### Search for the biaxial strain in the (001) plane that gives Ga2CdSe4 (I-4) a target density

At which biaxial strain in the (001) plane does Ga2CdSe4 (I-4) have a density of 5.208 g/cm³? A deviation of up to 0.008 g/cm³ is accepted. The search uses PBEsol calculations run in the unnamed code. Runs are possible only at the following settings: 0, +1.5, +3 and +4.5 %.

The search starts at 0 %. The result is 5.334 g/cm³.

The last result was too high. It follows from physics that stretching a crystal usually lowers its density. The search accordingly proceeds to +3 %. The run gives 5.213 g/cm³. The tolerance is met. The search concludes with two runs in total.